Among 10 films that contain selenium, I searched for an ionisation energy of 5.49 eV within 0.03 eV, running PBEsol in VASP for one candidate at a time. The band gap of each candidate is known from earlier calculations:

| candidate | crystal structure | film | band gap (eV) |
|---|---|---|---|
| Ag2Se(100) | Cmcm | 4.6 Å | 1.798 |
| Zr3Si3Se4O8(001) | – | 8 Å, Se at the surface | 0.275 |
| ZnCdTeSe(11-20) | P3m1 | 8.5 Å | 1.571 |
| Ge2SnSe3(010) | Cm | 8.0 Å | 0.751 |
| RuSe2(001) | Pa-3 | 12.0 Å | 0.460 |
| Pb2TeSe(11-20) | R-3m | 9.0 Å | 0.890 |
| Cd2SeS(11-20) | R-3m | 3.9 Å | 0.951 |
| HgSe(110) | zinc blende | 8.7 Å | 0.536 |
| GeSn2Te2Se(11-20) | P3m1 | 6.4 Å | 0.316 |
| Zn3Se2S(10-10) | – | 10 Å, S at the surface | 1.844 |

In films that contain selenium, the band gap and ionisation energy have mostly moved together in earlier results: a larger band gap, a higher ionisation energy. That is used to pick the next candidate.

First candidate: Ge2SnSe3(010), with an ionisation energy of 4.78 eV. Too low. Moving to a larger band gap, I ran Zn3Se2S(10-10) (band gap 1.844 eV) and got 5.85 eV. A straight line through the last two results puts the target at a band gap of about 1.476 eV. The closest remaining candidate is ZnCdTeSe(11-20) (1.571 eV), which gives 5.47 eV. This crystal meets the target within the tolerance. Total: three runs.